A crystal with the wanted mean nearest-neighbour distance, picked from crystals that contain oxygen

This search goes through 13 crystals that contain oxygen looking for a mean nearest-neighbour distance of 2.357 Å (tolerance 0.020 Å). Each candidate is calculated on its own, using revTPSS in VASP.

We already have the mean atomic mass for all candidates, listed here:

```
candidate,structure,mean atomic mass (u)
Li2NbBiO6,Fm-3m,41
Ba2ZrPbO6,Fm-3m,67
Ba2ZrSnO6,Fm-3m,58
Sr2NbAlO6,I4/m,39
TiGeSeO2,Pmm2,46
HfTiO4,R-3m,48
ZrTiO4,P-4m2,34
BaPbO3,cubic perovskite,79
LiTaO3,R-3,47
Zr2SiGeO8,Imm2,34
YO,rock salt,52
MgCdSnO3,Pmm2,51
HfO2,Pca2_1,70
```

For crystals that contain oxygen, past results show mean atomic mass and mean nearest-neighbour distance mostly rising together: a higher mean atomic mass, a larger mean nearest-neighbour distance. That steers the search. First candidate: TiGeSeO2, with a mean nearest-neighbour distance of 2.113 Å. Too low, so we chose Ba2ZrPbO6, with a higher mean atomic mass of 67 u. It gives 2.282 Å. Going by a linear estimate, the target sits at a mean atomic mass of about 76 u. We ran BaPbO3 (79 u), the closest left, and got 2.343 Å. This one fits 2.357 Å within the tolerance, so the search ends here after three runs.